Target: an estimated Vickers hardness of 2.3 GPa, within 0.4 GPa, among 12 crystals that contain aluminium. Candidates were calculated one by one with SevenNet-l3i5 in SevenNet. From earlier calculations, the candidates have the following formation energies:

| candidate | formation energy (eV/atom) |
|---|---|
| AlGa2InSb4 (Cm) | -0.1350 |
| AlB5P6 (Cm) | -0.3829 |
| Al2SbAs (P-4m2) | -0.3023 |
| Al5GaN6 (R3) | -1.2964 |
| Al2In3As3P2 (Cm) | -0.3616 |
| Al5InSb2As4 (Pmm2) | -0.3343 |
| Al4AsP3 (P-4m2) | -0.6095 |
| Al3GaIn2As3N3 (Cm) | -0.2615 |
| Al2SbP (P-4m2) | -0.3410 |
| Al3In5Sb5P3 (Pm) | -0.1949 |
| AlGaIn6N8 (Cm) | -0.1760 |
| AlGa4As4N (I-4m2) | -0.2375 |

Going by earlier results for crystals that contain aluminium, candidates with a higher formation energy should mostly have a lower estimated Vickers hardness, so the choice is made on that basis. We began with Al4AsP3, which gives 5.9 GPa. The result is above the target, so we moved to Al2In3As3P2, whose formation energy is higher at -0.3616 eV/atom. It gives 4.7 GPa. That is too high, so next is a crystal with a higher formation energy: Al3In5Sb5P3, at -0.1949 eV/atom. It gives 3.0 GPa. The value is too high, so the next candidate, AlGa2InSb4, has a higher formation energy (-0.1350 eV/atom). It yields 2.5 GPa. That identifies the crystal sought, and no further candidates are needed.